Among 10 crystals of space group Cm, one is sought whose band gap lies within 0.10 eV of 4.56 eV. Candidates are calculated one after the other, using r2SCAN in VASP. The crystal structures had been relaxed with PBE before these calculations. The table below gives the known mean atomic mass of every candidate.

| candidate | mean atomic mass (u) |
|---|---|
| TaBi2PO8 | 63.2 |
| ScAlO3 | 24.0 |
| MgCd2O3 | 49.5 |
| Mg10AlIn3 | 43.9 |
| W5Mo3N8 | 82.4 |
| MgZn4CdO6 | 41.2 |
| Mg3Zn3Se5S | 58.0 |
| Bi7As3 | 168.8 |
| NiAgAuPd | 117.5 |
| Si2Ge3Sn5 | 86.8 |

Within crystals of space group Cm, the band gap is mostly smaller where the mean atomic mass is higher. Earlier results show this trend. It guides which candidate comes next.

The search starts with NiAgAuPd. The result is 0.00 eV. The value falls short. Moving to a lower mean atomic mass, the next candidate is ScAlO3 (24.0 u). It gives 4.51 eV. The crystal meets the target. No further candidates are needed.